The task is to find the strain along the line at right angles to a shortest lattice vector under uniaxial stress at which Sb2TeSe2 (single layer) has a minimum direct gap of 1.020 eV, to within 0.006 eV, using calculations with PBE in GPAW 26.7.0. The crystal structures used here had been relaxed beforehand with r2SCAN. You are limited to the settings 0, +0.75, +1.5 and +2.25 %, and no runs can be made at values in between.

The first calculation, at 0 %, yields 1.089 eV. Since the first run already sat at an end of the range and came out too high, the search can only move the other way. +0.75 % gives 1.055 eV.

If we draw a straight line through the two most recent results, it meets the target near +1.52 %. We therefore run at +1.5 %, the closest setting we can use, and get 1.018 eV. This meets the target of 1.020 eV within the tolerance, and the search is complete.

Here are all the runs from this section, listed in the order they were carried out.

| strain (%) | minimum direct gap (eV) |
|---|---|
| 0 | 1.089 |
| 0.75 | 1.055 |
| 1.5 | 1.018 |